The aim is to identify, among 11 crystals of three elements, a crystal whose longitudinal speed of sound is 6.4 km/s to within 0.2 km/s. Candidates are calculated one after another with MACE-MPA-0 using MACE 0.3.16. Earlier calculations give the following values of volume per atom for the candidates.

| candidate | volume per atom (Å³) |
|---|---|
| W3Mo5N8 (P-6m2) | 9.924 |
| ZrTiGe (Cmcm) | 18.328 |
| Hf4CrN5 (I4/m) | 11.192 |
| Al2BN3 (P3m1) | 9.093 |
| ZrNb5C6 (C2/m) | 11.670 |
| LiInO (P4/mmm) | 13.589 |
| Ge4TeS3 (Pm-3m) | 22.063 |
| Al2CoRh (P4/mmm) | 12.597 |
| BaRuO3 (cubic perovskite) | 13.419 |
| TaVN2 (Imm2) | 9.965 |
| YNbO4 (P2/c) | 12.730 |

Among crystals of three elements, a larger volume per atom has mostly gone with a lower longitudinal speed of sound in earlier results, and the search uses this as a guide. The first candidate is Al2BN3, with a longitudinal speed of sound of 10.3 km/s. To bring the result down, a crystal with a larger volume per atom is chosen, namely LiInO at 13.589 Å³, and it yields 4.5 km/s. On a straight line through the last two points, the target corresponds to a volume per atom of approximately 12.116 Å³. The nearest remaining crystal, ZrNb5C6 (11.670 Å³), gives 8.7 km/s. The straight line through the two most recent results reaches the target at a volume per atom of about 12.721 Å³. YNbO4, whose volume per atom of 12.730 Å³ is nearest, yields 6.4 km/s. This crystal is the one that was sought, and the search ends here.